Identifying a crystal with a required surface energy among films that contain lead

Which of 10 films that contain lead has a surface energy of 0.22 J/m² within 0.02 J/m²? To answer this, candidates were calculated one after another using PBEsol as implemented in the unnamed code. Earlier calculations provide the mean nearest-neighbour distance for every candidate. These values are collected in the following table.

```
candidate          crystal structure    film  mean nearest-neighbour distance (Å)
CdPbAsP(010)                      Cc   4.3 Å                               2.5391
PbClF(100)                    P4/nmm   8.1 Å                               2.5175
MgPbO3(11-20)                    R3c  10.8 Å                               2.0591
PbSe(110)                  rock salt  13.1 Å                               2.8845
Pb5TeSeS3(11-20)                 R3m   6.4 Å                               2.7147
MgAu2Sn2Pb(11-20)                R3m   9.2 Å                               2.7704
SiGe2Pb(11-20)                  P3m1  10.4 Å                               2.4768
RbPb2AsBr2(11-20)              P-6m2   4.3 Å                               2.9445
Pb2SeS(110)                     P2/m   7.4 Å                               2.7398
Pb3Se2S(010)                    Immm  12.1 Å                               2.8251
```

The choice of the next candidate draws on earlier results for films that contain lead, in which a larger mean nearest-neighbour distance was mostly accompanied by a lower surface energy.

The calculation for Pb5TeSeS3(11-20), the first candidate, gives 0.50 J/m².

As the result exceeds the target, we turned to RbPb2AsBr2(11-20), whose mean nearest-neighbour distance is larger (2.9445 Å). The calculated value is 0.23 J/m².

This crystal meets the requirement, and no further candidates were examined.